Search across crystals of space group I4/mcm for a given volume per atom

Which of the 9 crystals of space group I4/mcm has a volume per atom of 13.061 Å³, to within 0.400 Å³? The volume per atom is calculated for one candidate at a time with revTPSS in VASP.

Each candidate's mean atomic mass has already been determined and is shown in the following table.

| candidate | mean atomic mass (u) |
|---|---|
| TiV4Si3 | 42.0 |
| Ti2Rh | 66.2 |
| Zr2Rh | 95.1 |
| Hf2Rh | 153.3 |
| InTlSe2 | 119.3 |
| MnSi2 | 37.0 |
| SrTiO3 | 36.7 |
| RhPb2 | 172.4 |
| MnGe2 | 66.7 |

Among crystals of space group I4/mcm, a higher mean atomic mass has mostly gone with a larger volume per atom in earlier results. The search uses this to decide which candidate to try.

The search starts with InTlSe2. Its volume per atom comes out at 27.729 Å³. Since the value is too high, SrTiO3 is tried next because of its lower mean atomic mass of 36.7 u. Its result is 12.109 Å³. A straight line through the last two results puts the target at a mean atomic mass of about 41.7 u. Of the remaining candidates, TiV4Si3 comes closest (42.0 u), and it gives 13.059 Å³. The value is close enough to 13.061 Å³, so this is the crystal required.